### The density of NaLiNbO2 (P3m1) as a function of the pressure

We look for the pressure that brings the density of NaLiNbO2 (P3m1) to 3.857 g/cm³, with a tolerance of 0.030 g/cm³. The calculations use MACE-MPA-0 as implemented in MACE. Runs are only possible at the following settings: 0, 2.5, 5, 7.5 and 10 GPa.

Our first run is at 2.5 GPa and gives 3.976 g/cm³.

It is well established that pressure raises the density. With the current value too high, the sensible next choice is 0 GPa, and it yields 3.865 g/cm³.

That is within the tolerance, so the search stops here.